The search concerns Ta3NbO10 (Cm): which biaxial strain in the (100) plane gives a volume per atom of 14.127 Å³, within 0.020 Å³? It is carried out with PET-OMat-S in UPET. No settings other than -1.5, -0.75, 0, +0.75 and +1.5 % are available for runs.

The search begins at 0 %, which gives 14.215 Å³. So far the result is too high. It is known that stretching a crystal usually gives it more volume. The next setting was therefore -0.75 %, which gave 14.113 Å³.

The target is reached within the tolerance, and the search is stopped. By interpolation, the exact target of 14.127 Å³ corresponds to about -0.647 %.